Finding the strain along [010] under uniaxial stress that gives SiO2 (C222_1) the wanted band gap

Let's find which strain along [010] under uniaxial stress brings the band gap of SiO2 (C222_1) to 5.814 eV, within 0.005 eV. The calculations use revPBE in VASP 6.6.1. Just so it's clear, the relaxation of the structures was done earlier, with PBEsol. Runs exist for 0, +1.5, +3 and +4.5 %. Those are the only settings we can pick from.

Our first setting is 0 %, and it gives 5.827 eV.

So the opening run was at the edge of the range, and it gave too high a value. There is no room to go further out, which means every remaining candidate is on one side. We take +1.5 % next and get 5.814 eV. With 5.814 eV at +1.5 %, the target is met, after two runs altogether.